For Ta2CS (R-3m), the biaxial strain in the (10-10) plane that brings the Fermi velocity to 5.907 ×10⁵ m/s within 0.003 ×10⁵ m/s was sought through calculations with PBEsol in VASP 6.6.1. Only the values -3.6, -2.4, -1.2 and 0 % can be sampled in the calculations.

The search was begun at -1.2 %, where 5.829 ×10⁵ m/s was obtained.

As the value was too low and the direction of change was not yet known, a second run was made at -3.6 %. It gave 5.906 ×10⁵ m/s. This lies within the tolerance, and the search was ended after two runs.